This memo tracks a search on In2B2AsP3 (Pmm2). The biaxial strain in the (100) plane is varied until the volume per atom is 18.36 Å³ within 0.03 Å³. All runs use PBEsol in VASP. Results can be obtained only for -1.5, -0.75, 0, +0.75 and +1.5 %.

At 0 %, the first calculation gives 18.11 Å³.

The value so far is too low. Since stretching a crystal usually gives it more volume, the next setting is +1.5 %. It gives 18.35 Å³.

This falls within the tolerance, and the search is done.